We want to find the strain along [001] under uniaxial stress at which the volume per atom of PbSe (rock salt) comes to 28.465 Å³, to within 0.050 Å³, and use LDA calculations in GPAW 26.7.0 for this purpose. It is worth keeping in mind that the runs are limited to a fixed set of settings, namely 0, +1.5, +3 and +4.5 %.

At 0 %, the starting point, the result is 27.422 Å³. As stretching a crystal usually gives it more volume, and the present value is too low, the search moves towards +3 %. With this setting we obtain 28.124 Å³.

The linear estimate from the last two runs is about +4.5 %. The nearest available setting is +4.5 %, and there the value is 28.471 Å³. The result therefore meets the target of 28.465 Å³ within the tolerance, and we end the search.

The following table summarises the runs made, keeping the order in which they were done.

\begin{tabular}{lr}
\hline
strain (\%) & volume per atom (Å³) \\
\hline
0 & 27.422 \\
3 & 28.124 \\
4.5 & 28.471 \\
\hline
\end{tabular}